The maximum zone-centre phonon frequency without LO shift of WSeS (single layer) versus the biaxial strain in its plane, and where it meets the target

At what biaxial strain in its plane does WSeS (single layer) get a maximum zone-centre phonon frequency without LO shift of 420.56 cm⁻¹, within 1.00 cm⁻¹? Calculations with PET-OMAD-S in UPET answer that. As for the grid, it covers -2.4, -1.2, 0, +1.2 and +2.4 % and nothing in between, since no other settings could be run.

First try: 0 %, which gives 415.88 cm⁻¹.

That is too low, and one run doesn't show which way to go, so the second run is at -2.4 %. It gives 424.45 cm⁻¹.

The last two results, joined by a straight line, hit the target at roughly -1.3 %. So next is -1.2 %, giving 421.04 cm⁻¹.

Close enough: the result is within tolerance, and three runs were needed in total.